The biaxial strain in the (001) plane at which Zr3Hf2O10 (I4/mmm) reaches a given band gap

At which biaxial strain in the (001) plane does the band gap of Zr3Hf2O10 (I4/mmm) reach 2.971 eV, within 0.030 eV? Calculations with PW91 in SIESTA answer this. Before these calculations, the structures were relaxed with PBEsol. The available settings are 0, +1.2, +2.4 and +3.6 %, and no others.

The calculation at 0 % comes first. It gives 3.381 eV. The first value was too high, and it came from an end setting. Only one direction is open. The next run uses +2.4 % and gives 2.972 eV. This is within the tolerance of the target value. We stop here after two runs.